At what share of Se replaced by Te does CdSe (zinc blende) have a lattice parameter a of 6.47 Å, within 0.02 Å? This is determined by calculation, using SevenNet-0 in SevenNet 0.13.0. The settings that can be calculated are 0, 25, 50, 75 and 100 %. Values in between cannot be run.

At 25 % the result is 6.31 Å.

The result falls short of the target, but one run cannot show the trend. A second run at 75 % gives 6.53 Å.

On a linear estimate the target lies at roughly 61 %, so the next run was at 50 %. It gives 6.42 Å.

Neither 50 % nor 75 % gives a result within tolerance, although the target of 6.47 Å lies between them and no setting sits between the two. The closer of the pair is 50 %, with 6.42 Å. Interpolating linearly gives an estimate of about 61 %.